Among 11 crystals of space group R3m that contain phosphorus, we want one with a minimum direct gap of 1.131 eV, give or take 0.050 eV. The calculations use PBE in VASP and treat one candidate per run. Earlier calculations give the formation energy of each candidate, listed in the table below.

```
candidate  formation energy (eV/atom)
GaCuPCl                       -0.4255
LaCuPCl                       -0.9598
AlAsPN                         0.0373
ScAgPBr                       -0.9458
BaYbPBr                       -1.5922
AlIn6P7                       -0.2747
AlGa3InP5                     -0.4038
BaYbPCl                       -1.6644
Ga7As3P4                      -0.3801
Al2SbP                        -0.3089
GaIn3P4                       -0.2547
```

For crystals of space group R3m that contain phosphorus, earlier results suggest that the minimum direct gap is mostly smaller when the formation energy is higher. The choice of candidates follows this trend.

First up is GaIn3P4, with a result of 0.384 eV.

Too low, so we choose a lower formation energy. The next candidate is ScAgPBr (-0.9458 eV/atom), which gives 1.705 eV.

That is too high, so the next candidate has a higher formation energy: Al2SbP, with -0.3089 eV/atom. It gives 0.326 eV.

That is too low, so the next candidate has a lower formation energy: GaCuPCl, with -0.4255 eV/atom. It gives 1.323 eV.

A straight line through the last two results puts the target at a formation energy of about -0.4030 eV/atom. Of the candidates left, AlGa3InP5 comes nearest (-0.4038 eV/atom), and it gives 1.123 eV.

This crystal therefore meets the target of 1.131 eV, and the search is complete after five runs.